# LiInO2 (I4_1/amd) with the strain along [001] under uniaxial stress varied to match a required uniaxial stress

Task: find the strain along [001] under uniaxial stress that gave LiInO2 (I4_1/amd) a uniaxial stress of -1.0 GPa, to within 0.1 GPa. The calculations were done with PET-OMAD-S in UPET 0.3.1. Runs could be carried out only at -2, -1, +1 and +2 %, so the search was restricted to these settings.

Starting at -2 %, we found -1.4 GPa. The result so far was too low. Since more stretching needs more tensile stress, the next run used -1 %, which gave -0.8 GPa. The settings -2 % and -1 % were neighbours, and the target of -1.0 GPa lay between their results. Neither result fell within the tolerance, so the search ended without a match. The closer of the two was -1 %, with -0.8 GPa. A straight line between the two results reached the target at about -1.3 %.